There are 17 films with (100) faces to choose from. The aim is an electron affinity of 4.6 eV, within 0.1 eV. Candidates are calculated one after the other with PBEsol in GPAW 26.7.0. We already have the band gap of each candidate from earlier calculations. The values are as follows.

| candidate | crystal structure | film | band gap (eV) |
|---|---|---|---|
| KIO3(100) | P2_1/m | 8.3 Å | 3.465 |
| Si3GeC2(100) | Imm2 | 6.2 Å | 0.397 |
| SnO2(100) | rutile | 9.5 Å | 1.654 |
| Al2BSbAs2(100) | Imm2 | 7.8 Å | 0.680 |
| ZrO2(100) | P4_2/nmc | 7.2 Å | 3.459 |
| GaIn2SbAs2(100) | Imm2 | 4.3 Å | 1.362 |
| KLiZnS2(100) | I-4m2 | 5.9 Å | 1.379 |
| CdPb2S3(100) | Immm | 8.0 Å | 1.223 |
| In3As2P(100) | I-4m2 | 8.5 Å | 0.935 |
| KC(100) | Immm | 9.3 Å | 2.960 |
| LaAgSO(100) | P4/nmm | 8.1 Å | 1.208 |
| NbSi2BiO8(100) | I-4m2 | 3.4 Å | 1.194 |
| Al5As4P(100) | Imm2 | 6.0 Å | 0.222 |
| Al3In2AsP4(100) | Imm2 | 4.0 Å | 1.999 |
| Mg2Zn3Te5(100) | Imm2 | 6.6 Å | 1.727 |
| Mg3Se2S(100) | I-4m2 | 8.3 Å | 2.838 |
| MgSiN2(100) | Pna2_1 | 5.3 Å | 2.413 |

For films with (100) faces, earlier results link band gap and electron affinity. When the band gap is larger, the electron affinity is mostly smaller. This guides the search.

The first candidate is MgSiN2(100). Its electron affinity comes out at 2.5 eV. The result is too low. The search moves to a smaller band gap. The next candidate is In3As2P(100), at 0.935 eV. It yields 4.1 eV. By a straight line through the last two results, the target lies near a band gap of 0.473 eV. We take Si3GeC2(100), whose band gap of 0.397 eV is closest among those left. It gives 4.8 eV. A straight line through the last two results puts the target at a band gap of about 0.551 eV. Among the remaining candidates, Al2BSbAs2(100) comes nearest, at 0.680 eV. It gives 4.6 eV. This value is close enough to 4.6 eV. The search is complete after four runs.